### Tuning the mean nearest-neighbour distance of InSb (zinc blende) by share of In replaced by Ga

To find the share of In replaced by Ga that gives InSb (zinc blende) a mean nearest-neighbour distance of 2.860 Å (within 0.009 Å), we ran a series of MACE-MPA-0 calculations in MACE. Keep in mind that the calculations are available at 0, 25, 50, 75 and 100 % and at no other settings.

Run 1 is at 50 % and yields 2.742 Å. Too low. One run is not enough to know which way to go, so the next run is at 100 %. It gives 2.686 Å. Since the last step went the wrong way, we go to the other side, to 25 %, and get 2.764 Å. Since the last step moved toward the target without reaching it, we go further, to 0 %, and obtain 2.863 Å. That result is close enough to the target, and the search ends.